At what biaxial strain in the (0001) plane does the density of Bi2Te3 (R-3m) come to 8.48 g/cm³, within 0.01 g/cm³? Calculations with PET-OMAD-S+D3(BJ) in UPET answer this. The available settings are limited to -2.25, -1.5, -0.75 and 0 %.

The first run, at 0 %, gives 8.43 g/cm³. Our current value is too low, and stretching a crystal usually lowers its density. The search therefore moves to -1.5 %, which gives 8.54 g/cm³. A linear estimate from the last two runs points to about -0.68 %. The nearest setting we can use is -0.75 %, and it gives 8.48 g/cm³. The result is close enough to the target, so we are done after three runs.

The following table gathers every run described so far, listed in the order they were made.

```
strain (%)	density (g/cm³)
0	8.43
-1.5	8.54
-0.75	8.48
```